Problem: determine the share of Ti replaced by Hf that gives ZrTi3O8 (C222) a volume per atom of 13.3 Å³ ± 0.1 Å³. Method: PBE+U, as run in SIESTA 5.4.2. Calculations are available only at the following settings: 0, 33.3, 66.7 and 100 %.

The first run, at 66.7 %, gives 13.8 Å³.
The value is above the target. Since a single point gives no direction, a second run follows at 0 %. It gives 12.7 Å³.
From a linear estimate based on the last two runs, the target should be reached at roughly 36 %. The nearest available setting is 33.3 %, so the next run is made there. It gives 13.3 Å³.
The answer is therefore 33.3 %, which gives 13.3 Å³. The search required three runs.